In2TeSe (single layer): setting the film height by adjusting the share of Se replaced by S

The question was at which share of Se replaced by S the film height of In2TeSe (single layer) reaches 5.695 Å, to within 0.003 Å. I've tried to answer it with PBEsol calculations in VASP. The set-up only allows runs at 0, 33.3, 66.7 and 100 %, so I can't check any intermediate values.

To begin with I did a run at 100 % and got 5.790 Å. The first run used a setting at one end of the range, and its result was too high. That leaves only the settings on one side, so I tried 33.3 % next, which gave 5.702 Å.

That was the right direction but not far enough. Continuing to 0 % gave 5.694 Å. That falls within the tolerance, so no further runs were needed. Exactly 5.695 Å would, by interpolation between the runs, correspond to about 4.2 %.

All the runs are set out below in chronological order.

| share replaced (%) | height (Å) |
|---|---|
| 100 | 5.790 |
| 33.3 | 5.702 |
| 0 | 5.694 |